At what biaxial strain in the (010) plane does the mean nearest-neighbour distance of La2TaSbO8 (Cm) reach 2.0332 Å, within 0.0009 Å? Calculations with PET-OMAD-S+D3(BJ) in UPET 0.3.1 answer this. Runs are available only at -1, 0, +1 and +2 %.

At +2 %, the first result is 2.0448 Å. The value so far is too high. It is known that stretching a crystal usually moves its atoms apart. The next setting is therefore +1 %. It gives 2.0396 Å. A straight line through the last two runs reaches the target at about -0.2 %. The nearest available setting is 0 %. It gives 2.0326 Å. The result meets the target within the tolerance. No further runs are needed.